The task is to find, among 11 crystals with the zinc-blende structure, one whose band gap is 0.9 eV to within 0.1 eV. Each candidate is calculated in turn with WC in FLEUR MaX-R8.1. A relaxation with PBE preceded these calculations and provided the crystal structures.

The mean atomic mass is already known for every candidate, as listed below.

```json
[
  {"candidate": "CuI", "mean atomic mass (u)": 95},
  {"candidate": "ZnO", "mean atomic mass (u)": 41},
  {"candidate": "AgCl", "mean atomic mass (u)": 72},
  {"candidate": "InN", "mean atomic mass (u)": 64},
  {"candidate": "AlN", "mean atomic mass (u)": 20},
  {"candidate": "PdSb", "mean atomic mass (u)": 114},
  {"candidate": "GePb", "mean atomic mass (u)": 140},
  {"candidate": "SnC", "mean atomic mass (u)": 65},
  {"candidate": "NbC", "mean atomic mass (u)": 52},
  {"candidate": "GaN", "mean atomic mass (u)": 42},
  {"candidate": "BAs", "mean atomic mass (u)": 43}
]
```

Earlier calculations on crystals with the zinc-blende structure show that the band gap mostly decreases as the mean atomic mass increases. This rule, which we apply only to crystals with the zinc-blende structure, guides the choice.

For the first candidate, GePb, we obtain a band gap of 0.0 eV.

Too low. We therefore choose PdSb, whose mean atomic mass is lower (114 u), and find 0.0 eV.

The result is below the target. The next candidate should have a lower mean atomic mass, so we take AgCl (72 u) and obtain 1.2 eV.

A straight line through the last two results puts the target at a mean atomic mass of about 82 u. Of the remaining crystals, CuI comes nearest (95 u), and it gives 1.0 eV.

After four runs, CuI reaches 1.0 eV, which meets the target.